Calculations with PET-OMAD-S, run in UPET, are used to locate the share of As replaced by P at which the lattice parameter a of LiZnAs (half-Heusler) comes to 5.7264 Å, with a tolerance of 0.0100 Å. Calculations are available at 0, 25, 50, 75 and 100 % and at no other settings.

Starting at 25 % gives a value of 5.8269 Å. Too high as it stands, the result leaves open which direction to take, so a second calculation follows at 50 %. It yields 5.7748 Å. According to a straight line through the two most recent results, the target lies at about 73 %. Since the nearest setting available is 75 %, the next run is made there and gives 5.7230 Å. Here the result agrees with the target of 5.7264 Å to within the tolerance, and the search closes after three runs.